# Candidates with a given minimum direct gap from crystals that contain aluminium

The target is a minimum direct gap of 6.913 eV, with a tolerance of 0.200 eV, among 11 crystals that contain aluminium. Each candidate is calculated in turn with r2SCAN+D3(BJ) in VASP. All structures were first relaxed with PBE+D3(BJ), and these relaxed structures were used here.

Known values of mean atomic mass for all candidates are listed here.

| candidate | structure | mean atomic mass (u) |
|---|---|---|
| Al4Se3S | P3m1 | 47 |
| AlHO2 | Pmn2_1 | 15 |
| AlGa2B3P6 | Amm2 | 32 |
| AlGaB2N4 | Pmm2 | 22 |
| Al6PN5 | P-6m2 | 22 |
| AlInCdS4 | R3m | 55 |
| AlHO2 | Pnnm | 15 |
| Al4Te2SeS | P3m1 | 59 |
| AlGaIn4Se3S3 | Cm | 74 |
| AlBN2 | P-6m2 | 16 |
| AlB5P6 | Amm2 | 22 |

Guided by earlier results for crystals that contain aluminium, the search assumes that a higher mean atomic mass mostly means a smaller minimum direct gap.

1. A first calculation for Al6PN5 yields a minimum direct gap of 1.921 eV.
2. That is too low, so a crystal with a lower mean atomic mass comes next: AlHO2 (Pmn2_1), with 15 u. It gives 6.835 eV.

That makes it the crystal sought, and the search stops after two runs.